This section determines, by PBE calculations in GPAW, the share of S replaced by Te that brings the mean nearest-neighbour distance of HfSnSe2S2 (single layer) to 2.621 Å within 0.010 Å. Only the settings 0, 25, 50, 75 and 100 % can be computed.

The first run, at 100 %, gives 2.757 Å. An extreme setting was used first and gave a value above the target. The search is thus confined to the settings on the opposite side, of which 50 % is taken next. It yields 2.663 Å. The linear estimate based on the last two runs is 28 %. At 25 %, the nearest setting available, the result is 2.592 Å. Between the neighbouring settings 25 % and 50 % the result passes 2.621 Å, yet both results lie outside the tolerance. The best available setting is 25 %, giving 2.592 Å. A linear estimate puts the target at roughly 35 %.